Searching crystals that contain sulfur for a given band gap

We seek, among 11 crystals that contain sulfur, a crystal whose band gap is 3.121 eV, to within 0.100 eV. Candidates are calculated one after another with HLE17 in VASP. A separate relaxation with r2SCAN supplied the crystal structures. The mean atomic mass of every candidate is already known. The table lists it.

| candidate | structure | mean atomic mass (u) |
|---|---|---|
| GaInAu2S4 | I-4 | 88 |
| LaAlS3 | cubic perovskite | 52 |
| W2S3O3 | C2/m | 64 |
| MgCdS2 | P-4m2 | 50 |
| Ca2MgS3 | P-3m1 | 33 |
| AlGaAg2S4 | I-4 | 55 |
| AgGaS2 | I-42d | 60 |
| SnS2 | I-42d | 61 |
| AgCSN | R3m | 41 |
| Ga2CuAuS4 | I-4 | 66 |
| SnS2 | Fd-3m | 61 |

Among crystals that contain sulfur, a higher mean atomic mass has in earlier results mostly gone together with a smaller band gap. The search draws on this tendency.

Starting with LaAlS3, we obtain 0.537 eV. Too low a result points to a crystal with a lower mean atomic mass. The choice is Ca2MgS3, with 33 u. It yields 3.342 eV. Too high a result points to a crystal with a higher mean atomic mass. The choice is AgCSN, with 41 u. It yields 3.768 eV. With AgCSN, the search moves away from the target. The mean atomic mass clearly does not account for everything. We proceed nonetheless. Since the value is too high, the next candidate should have a higher mean atomic mass. For MgCdS2 (50 u), the result is 3.160 eV. This meets the target of 3.121 eV within the tolerance. The crystal sought has been found after four runs.